Target: Debye temperature of 472.89 K (tolerance 10.00 K). Candidates: 11 crystals with the hcp structure. Method: PBEsol, VASP, one candidate per run. Earlier calculations give the following mean nearest-neighbour distance for each candidate.

| candidate | mean nearest-neighbour distance (Å) |
|---|---|
| Zr | 3.15 |
| Ru | 2.63 |
| Lu | 3.35 |
| Os | 2.67 |
| Sr | 4.19 |
| Ir | 2.71 |
| Ag | 2.87 |
| Hf | 3.09 |
| Ni | 2.44 |
| Au | 2.86 |
| K | 4.61 |

Earlier results for crystals with the hcp structure show that those with a larger mean nearest-neighbour distance mostly have a lower Debye temperature. This guides the choice of candidates.

The search starts with Au, which gives 164.26 K.

The result falls short of the target. The next choice, Ni, has a smaller mean nearest-neighbour distance of 2.44 Å and gives 470.62 K.

The result matches 472.89 K, so this crystal is the one sought. The search ends after two runs.